### Tuning the mean nearest-neighbour distance of MgNiO2 (R-3m) by thickness of a film with (11-20) faces

Using Quantum ESPRESSO with PBEsol, I looked for the thickness of a film with (11-20) faces at which the mean nearest-neighbour distance of MgNiO2 (R-3m) came to 1.9939 Å, allowing a deviation of 0.0020 Å. I was limited to runs at 4.5, 6, 7.4 and 8.9 Å, so no intermediate settings were tried.

I started at 7.4 Å, which gave 1.9990 Å.
The value was above the target, but a single run gave no direction, so I tried 8.9 Å as well. That gave 2.0203 Å.
The step had been in the wrong direction, so I turned around and ran 6 Å on the other side. That gave 1.9938 Å.
The result was within the tolerance, which ended the search after three runs.